Target: a volume per atom of 31.88 Å³ for Te (P3_121), within 0.02 Å³. Variable: strain along [11-20] under uniaxial stress. Method: PBE+D3(BJ) in Quantum ESPRESSO 7.5. Runs are available only at -1.5, -0.75, 0, +0.75 and +1.5 %.

First run, at 0 %: 31.77 Å³. The last result was too low. Given that stretching a crystal usually gives it more volume, +0.75 % is chosen next. It yields 31.87 Å³. The target is 31.88 Å³, and this result is within tolerance. The search ends after two runs.